Search over strain along [1-100] under uniaxial stress for a set minimum optical phonon frequency in MgO (wurtzite)

The aim is to find the strain along [1-100] under uniaxial stress at which the minimum optical phonon frequency of MgO (wurtzite) reaches 147 cm⁻¹, to within 1 cm⁻¹. Calculations with rigid-ion Morse in LAMMPS are used for this. The available settings are limited to -2.4, -1.6, -0.8 and 0 %.

A first run at -0.8 % yields 155 cm⁻¹. This lies above the target, and one point gives no direction. A second run at 0 % returns 160 cm⁻¹. A linear estimate from the last two runs puts the target near -2.08 %. The closest setting available, -2.4 %, gives 147 cm⁻¹. That is close enough to 147 cm⁻¹, and the search finishes here.